Take NaInTe2 (I4/mcm). We change its pressure until the lattice parameter a is 8.1605 Å, within 0.0100 Å. The calculations are MACE-MPA-0, done in MACE 0.3.16. Nothing between the listed points is computed. The available settings are 0, 0.5, 1 and 2 GPa.

The search begins at 0.5 GPa, which gives 8.3406 Å. Right now we are too high. From physics, pressure usually shortens the lattice parameters. So the next run should use 1 GPa. That run gives 8.2749 Å. Use the last two points for a linear estimate. That gives about 1.87 GPa. The available setting nearest to it is 2 GPa, with 8.1646 Å. This meets the target 8.1605 Å within the tolerance. No more runs are needed.

Below is the full list of runs. Each row is one run, in the order it was made.

| pressure (GPa) | a (Å) |
|---|---|
| 0.5 | 8.3406 |
| 1 | 8.2749 |
| 2 | 8.1646 |